We look for the pressure at which the lattice parameter a of MgH2O2 (P-3m1) reaches 3.1192 Å, within 0.0030 Å, using r2SCAN+D3(BJ) in VASP 6.6.1. We can run at 0, 1.5, 3 and 6 GPa only.

Starting at 1.5 GPa, the calculation yields 3.1021 Å. The value so far is too low. Since pressure usually shortens the lattice parameters, the next run uses 0 GPa, which gives 3.1177 Å. The target of 3.1192 Å is thus met within the tolerance after two runs.